**Finding the biaxial strain in the (111) plane that gives TiPtGe (half-Heusler) a chosen volume per atom**

Target: a volume per atom of 17.33 Å³ ± 0.02 Å³ for TiPtGe (half-Heusler). Setting varied: biaxial strain in the (111) plane. Method: PET-MAD-S 1.6, run in UPET 0.3.1. Runs are possible only at the following settings: -1, -0.5, 0, +0.5 and +1 %.

The search starts at 0 %, which gives 17.54 Å³. The result so far is too high. As stretching a crystal usually gives it more volume, the search moves to -1 %, which yields 17.34 Å³. That is within the tolerance. The search stops here, after two runs.